Finding the biaxial strain in the (001) plane at which Te (Pm-3m) reaches a target density

To answer at which biaxial strain in the (001) plane the density of Te (Pm-3m) reaches 6.66 g/cm³ within 0.01 g/cm³, runs with PBE in VASP 6.6.1 are carried out. Within this work, runs are possible at -3.6, -2.4, -1.2 and 0 % and at no other settings.

A first run is made at 0 % and gives 6.46 g/cm³. It is known that stretching a crystal usually lowers its density. With the present value too low, the next run therefore uses -1.2 %, which yields 6.58 g/cm³. According to a linear estimate from the last two runs, the target lies near -2.0 %. The closest available setting, -2.4 %, gives 6.66 g/cm³. This is within the tolerance, so the search ends here.

In the table below, the runs described above appear in the order in which they were carried out.

```
strain (%)  density (g/cm³)
0                      6.46
-1.2                   6.58
-2.4                   6.66
```